## Which strain along [100] under uniaxial stress brings the transverse strain of La2I3Cl3 (Amm2) to a set value?

You vary the strain along [100] under uniaxial stress for La2I3Cl3 (Amm2) until its transverse strain comes to 0.354 % within 0.040 %. The calculations run in MACE 0.3.16 with MACE-MPA-0+D3(BJ). You can run the calculation only at -1.5, -0.75, +0.75 and +1.5 %.

A first calculation at +1.5 % gives -0.348 %. The current value is too low. From physics we know that a crystal that is stretched in one direction usually shrinks across it, so +0.75 % is the sensible next choice. It yields -0.176 %. The last two runs, joined by a straight line, suggest about -1.56 %. The closest available choice is -1.5 %, and it yields 0.360 %. The run at -1.5 % gives 0.360 %, close enough to 0.354 %. You stop here after three runs.